**Matching a target minimum direct gap within sheets that contain selenium**

This brief looks among 10 sheets that contain selenium for one with a minimum direct gap of 2.42 eV, with a tolerance of 0.05 eV. Runs use HSE06+D3 in VASP, one candidate at a time. Earlier calculations give the mean nearest-neighbour distance of each candidate:

\begin{tabular}{lrr}
\hline
candidate & form & mean nearest-neighbour distance (Å) \\
\hline
Mo2SeS3 & 2 layers & 2.40 \\
SbSe2 & 4 layers & 2.50 \\
Mo4Se7S & single layer & 2.46 \\
ZrSn3Se8 & 2 layers & 2.69 \\
Hf2TiSe4S2 & single layer & 2.55 \\
MgPSe3 & 3 layers & 2.29 \\
HfSe2 & single layer & 2.66 \\
In2TeSe & single layer & 2.74 \\
Ga2Se5 & single layer & 2.42 \\
BiSe2 & 3 layers & 2.57 \\
\hline
\end{tabular}

Earlier results for sheets that contain selenium show that those with a larger mean nearest-neighbour distance mostly have a smaller minimum direct gap. I use this to guide the choice.

My first run is for ZrSn3Se8. The minimum direct gap is 1.34 eV. Too low. I pick Ga2Se5, with a smaller mean nearest-neighbour distance of 2.42 Å, and get 2.55 eV. The linear estimate from the last two runs is a mean nearest-neighbour distance near 2.45 Å. The closest remaining candidate is Mo4Se7S, at 2.46 Å. It gives 2.07 eV. Search ended without a match. The results and the guiding rule point to a mean nearest-neighbour distance between 2.42 Å and 2.46 Å, but none of the remaining candidates falls in that interval. Closest result: Ga2Se5, with 2.55 eV.